Locating a crystal with a set density among crystals of space group P-3m1

Among 8 crystals of space group P-3m1, a density of 5.747 g/cm³, within 0.200 g/cm³, is sought. Each candidate is calculated in turn with PBE in VASP 6.6.1. The mean atomic mass of each candidate is already known:

```json
[
  {"candidate": "La2ZrO4", "mean atomic mass (u)": 62},
  {"candidate": "NbAg4", "mean atomic mass (u)": 105},
  {"candidate": "ScTa2N3", "mean atomic mass (u)": 75},
  {"candidate": "Zn2Br3", "mean atomic mass (u)": 74},
  {"candidate": "K2Ca3Cl", "mean atomic mass (u)": 39},
  {"candidate": "KHf3O2", "mean atomic mass (u)": 101},
  {"candidate": "PbTe", "mean atomic mass (u)": 167},
  {"candidate": "Ge2Sb3", "mean atomic mass (u)": 102}
]
```

The choice is guided by earlier results for crystals of space group P-3m1: a higher mean atomic mass usually comes with a higher density.

First candidate: PbTe. Its density comes out as 7.790 g/cm³. The value lies above the target, so NbAg4 is chosen for its lower mean atomic mass, 105 u. It yields 9.800 g/cm³. Contrary to the rule of thumb, the result for NbAg4 moved away from the target, which shows that mean atomic mass is not all that counts. To bring the value down, we pick a crystal whose mean atomic mass is lower: La2ZrO4, at 62 u. The result is 5.641 g/cm³. The result is within the tolerance. This crystal is the one sought, found after three runs.